# Al6Re (Cmcm): search over strain along [100] under uniaxial stress for a target volume per atom

Task: find the strain along [100] under uniaxial stress at which the volume per atom of Al6Re (Cmcm) reached 16.55 Å³, within 0.01 Å³. Calculations were run with PBE in VASP 6.6.1. Only the settings 0, +0.8, +1.6 and +2.4 % were available for runs.

The first run, at 0 %, gave 16.38 Å³.

Result too low. Because stretching a crystal usually gives it more volume, the search moved to +0.8 %, which returned 16.47 Å³.

Fitting a straight line to the last two runs gave about +1.51 %. The closest setting on hand, +1.6 %, was run next and gave 16.55 Å³.

That met the target within the tolerance. The search was closed after three runs.